## Share of Te replaced by Se required for a target lattice parameter b of FeTe2 (Pnnm)

Target: a lattice parameter b of 5.90 Å for FeTe2 (Pnnm), within 0.02 Å, set by share of Te replaced by Se. Runs use PET-OMat-S in UPET 0.3.1. Runs can be performed at 0, 25, 50, 75 and 100 % and at no other setting.

The search begins at 25 %, giving 6.13 Å. Too high. One run gives no direction, so a second is made at 75 %: 5.89 Å.

The result is within the tolerance, so the search stops here, after two runs. Interpolation between the runs puts exactly 5.90 Å at about 72.9 %.